Finding a target ionisation energy among films that contain zinc

Using HSE06@PBE in GPAW 26.7.0, we calculate the ionisation energy of candidates from a set of 11 films that contain zinc, one at a time, until one lies within 0.070 eV of 6.190 eV. We did not relax the structures with the same method. They had already been relaxed with r2SCAN. For each candidate, the band gap is known from previous calculations:

```
candidate	crystal structure	film	band gap (eV)
MgZnSeS(11-20)	R3m	4.0 Å	4.04
ZnGa2S4(101)	I-42m	18.6 Å	3.01
ZnSiN2(100)	Pna2_1	5.2 Å	3.57
ZnPbSeS(10-10)	P6_3mc	10.2 Å	1.88
ZnCd2SeS2(100)	I-4m2	8.1 Å	2.39
ZnF2(001)	rutile	7.8 Å	5.98
MgZnO2(11-20)	P-6m2	7.0 Å	3.00
Zn3SeS2(11-20)	P3m1	3.9 Å	3.83
MgZn2Cd3O6(10-10)	P31m	10.1 Å	2.29
MgZn2Te3(100)	Imm2	8.7 Å	2.87
MgZn2O3(010)	Imm2	14.5 Å	3.37
```

Earlier results for films that contain zinc show that those with a larger band gap mostly have a higher ionisation energy. We use this to guide the choice.

The search begins with MgZn2Te3(100). Its ionisation energy is 5.895 eV.

To bring the result up, we choose ZnGa2S4(101), whose band gap of 3.01 eV is larger. Its result is 7.069 eV.

We are above the target. The next crystal, MgZnO2(11-20), has a smaller band gap (3.00 eV) and gives 6.175 eV.

With this result, the crystal we were after has been found.